We searched for the strain along [1-100] under uniaxial stress that gave SiC (R3m) a volume per atom of 10.180 Å³, within 0.020 Å³. The calculations used SOGGA in VASP 6.6.1. We could run the calculations at -3, -1.5, 0, +1.5 and +3 % and at no other settings.

The search began at 0 %, which gave 10.298 Å³. The current value was too high. The next step followed from the fact that stretching a crystal usually gives it more volume. We chose -1.5 %. It gave 10.193 Å³. That met the tolerance. The search was over after two runs.